To determine at which thickness of a hydrogen-capped film with (110) faces the minimum direct gap of SiGe (zinc blende) comes to 1.65 eV (within 0.03 eV), we performed a series of HSE06@PBE calculations with GPAW 26.7.0. Prior to these calculations, all structures were relaxed with PBEsol. Runs can be carried out only at 5.9, 7.9, 9.8 and 11.8 Å, with no intermediate settings.

We began at 11.8 Å, which yields 1.56 eV. With the first run placed at one end of the range of settings and its result too low, all remaining candidates lie on a single side. Among them, 7.9 Å comes next, and it gives 1.84 eV. Since the target falls between the values at 7.9 Å and 11.8 Å, we chose 9.8 Å, which lies in between, and obtained 1.67 eV. The value is within the tolerance, which ends the search.